The minimum direct gap of crystals that contain bismuth: a targeted search

The aim is to find, among 12 crystals that contain bismuth, a crystal whose minimum direct gap is 1.244 eV to within 0.100 eV. Candidates were calculated one after another using vdW-DF-cx in SIESTA. The following table gives the previously known mean atomic mass for every candidate.

| candidate | structure | mean atomic mass (u) |
|---|---|---|
| Bi2S2O | P4/nmm | 100 |
| AgBiS2 | R-3m | 95 |
| BiSbTe3 | P2/m | 143 |
| LiBiSe2 | R-3m | 93 |
| LiNbAlBiO6 | Pm | 43 |
| YBi2SbS6 | Cm | 82 |
| TaBiO4 | Cmmm | 76 |
| Bi2SeO2 | I4/mmm | 106 |
| BiSeCl | P6_3mc | 108 |
| Bi3SbTe6 | R3m | 151 |
| Cs2AgBiCl6 | Fm-3m | 80 |
| GeBi2As2I2 | R-3m | 128 |

Within crystals that contain bismuth, the mean atomic mass and the minimum direct gap have mostly moved in opposite directions in earlier results, those with a higher mean atomic mass having a smaller minimum direct gap. The next candidate is chosen accordingly.

A first calculation on BiSbTe3 yields 0.177 eV.

The next candidate is BiSeCl, selected for its lower mean atomic mass of 108 u, since the previous value was too low. Its result is 1.249 eV.

This crystal meets the target within the tolerance and is the one sought.